Locating a target maximum zone-centre phonon frequency without LO shift among crystals of space group Imma

Among 9 crystals of space group Imma, one with a maximum zone-centre phonon frequency without LO shift of 647.66 cm⁻¹, within 20.00 cm⁻¹, is sought. The maximum zone-centre phonon frequency without LO shift is calculated for one candidate after another with PET-OMat-S in UPET.

Values of the volume per atom, obtained in earlier calculations, are given for each candidate in the following table.

| candidate | volume per atom (Å³) |
|---|---|
| MnFeAgO4 | 11.98 |
| TiFePd | 14.83 |
| Si2Ge | 21.39 |
| BaHfV2O7 | 12.56 |
| SrTiMnSe4 | 26.41 |
| ZnCoNiO4 | 10.10 |
| TiVW | 16.11 |
| TiZnNiO4 | 10.93 |
| LaMnCo | 17.53 |

It is known from earlier results for crystals of space group Imma that the maximum zone-centre phonon frequency without LO shift is mostly lower when the volume per atom is larger. The search is directed accordingly.

As the first candidate, TiFePd is calculated, and its maximum zone-centre phonon frequency without LO shift comes out as 357.52 cm⁻¹.

This is too low, so a crystal with a smaller volume per atom is taken next: ZnCoNiO4, with 10.10 Å³. It gives 637.09 cm⁻¹.

With this result, the search is concluded. This crystal meets the target.